At which strain along [1-100] under uniaxial stress does the volume per atom of AlGaInP3 (P3m1) come to 22.550 Å³, within 0.010 Å³? Calculations with PBE in VASP give the answer. Calculations are available only at the following settings: -2.25, -1.5, -0.75 and 0 %.

At 0 %, the first run gives 22.635 Å³. The value so far is too high. Since stretching a crystal usually gives it more volume, the next run moves to -1.5 %, which gives 22.462 Å³. The last two runs, joined by a straight line, point to about -0.74 %. The nearest available setting is -0.75 %. It gives 22.549 Å³. That is close enough to the target of 22.550 Å³, and the search ends after three runs.